Selection of a crystal by electron affinity among films that contain lead

Target: an electron affinity of 3.889 eV, within 0.070 eV. Candidates: 11 films that contain lead. Method: HSE06@PBE in GPAW 26.7.0, one candidate per run. The input structures were relaxed with PBE prior to this work. Values of band gap for each candidate, from earlier calculations, are listed below.

```
candidate         crystal structure    film  band gap (eV)
CaPbB4C4(100)                  I422   8.1 Å          0.844
Pb2SeS(110)                    P4mm  15.3 Å          1.181
SnPb2SeS2(11-20)               P3m1   6.4 Å          0.857
SiPbC2(11-20)                  P3m1   6.8 Å          0.765
Si5PbC6(10-10)                 P31m   9.6 Å          2.346
Pb2TeSe(11-20)                 R-3m   9.0 Å          1.495
MgPbSeS(11-20)                  R3m   8.1 Å          2.610
PbCO3(001)                     Pnma  12.8 Å          5.005
SnPbO2(11-20)                   R3m   3.8 Å          2.968
MoPbO4(001)                  I4_1/a   9.2 Å          4.095
Pb3TeSeS(010)                  Imm2   9.5 Å          1.205
```

Earlier results for films that contain lead show that those with a larger band gap mostly have a smaller electron affinity. This guides the choice of candidates. The first candidate is SnPbO2(11-20). Its electron affinity comes out as 2.251 eV. The result falls short of the target. The next candidate has a smaller band gap: SiPbC2(11-20) (0.765 eV), which gives 4.423 eV. A linear estimate from the last two results gives a band gap of roughly 1.307 eV. The closest remaining candidate is Pb3TeSeS(010) (1.205 eV), with a result of 3.642 eV. The linear estimate is a band gap of about 1.066 eV. Among the candidates not yet calculated, Pb2SeS(110) is closest with 1.181 eV. It gives 3.580 eV. The result for Pb2SeS(110) does not follow the trend in band gap. The search is continued with this in mind. Since the value is below the target, CaPbB4C4(100) is chosen next for its smaller band gap of 0.844 eV. It yields 3.848 eV. The crystal therefore matches the target, and no further candidates are needed.